At which biaxial strain in the (0001) plane does the maximum atomic spin moment of VWS4 (P-6m2) come to 0.64 μB, within 0.01 μB? Calculations with PBE+D3(BJ) in VASP 6.6.1 answer this. Results are available for -3, -2, -1 and 0 %, and nowhere in between.

The search opens with a run at −2 %, which gives 0.58 μB. This is too low, and one run does not show which way to go, so a second run follows at −1 %. It gives 0.65 μB. With the target of 0.64 μB met within the tolerance, the search ends. By interpolation, the setting for exactly 0.64 μB is about −1.14 %.